**Screening crystals of space group P3m1 that contain phosphorus for a target minimum direct gap**

Which of 14 crystals of space group P3m1 that contain phosphorus has a minimum direct gap of 1.11 eV, within 0.07 eV? I calculate the minimum direct gap with r2SCAN in GPAW, one candidate at a time. The geometries come from a prior relaxation carried out with PBEsol.

I start from the known mean atomic mass of the candidates, listed here.

```
candidate   mean atomic mass (u)
In6AsP5                    76.56
AlTlAsP                    84.31
AlGa3As2P2                 55.99
Ga3AsP2                    57.67
Ga6AsP5                    54.01
Ga3InAsP3                  61.48
AlGaInP3                   50.74
Al3As2P                    43.63
Ga2InP3                    57.86
AlGa5As5P                  65.10
Al6AsP5                    32.64
GaB2P3                     30.71
Ga2AsP                     61.34
ScGaAsP                    55.14
```

For crystals of space group P3m1 that contain phosphorus, earlier results link a higher mean atomic mass to a lower value of minimum direct gap in most cases. I pick candidates with this in mind. I start with AlGa3As2P2, which gives 1.35 eV. Above the target. A crystal with a higher mean atomic mass comes next, Ga2AsP with 61.34 u, giving 1.32 eV. That is too high, so I take a crystal with a higher mean atomic mass next: AlGa5As5P, whose mean atomic mass is 65.10 u. It gives 1.14 eV. The result lies within the tolerance, so this crystal is the one sought.